### Finding the pressure that gives TaNbO5 (C2/m) a wanted band gap

Our aim is to tune the pressure until the band gap of TaNbO5 (C2/m) equals 1.816 eV within 0.007 eV, with every step computed using vdW-DF in SIESTA. Before these calculations, the crystal structures had been relaxed with a different method, namely PBEsol. A run is possible at each of 0, 1.5, 3 and 6 GPa, and these are the only settings we can use.

Starting at 1.5 GPa, we obtain 1.832 eV.

This is too high, and a single run does not tell us which way to move, so a second run is made at 0 GPa. It gives 1.814 eV.

The result is close enough to the target value of 1.816 eV to fall within the tolerance, and the search is complete after two runs.

If we interpolate between the calculated points, the value of exactly 1.816 eV corresponds to roughly 0.17 GPa.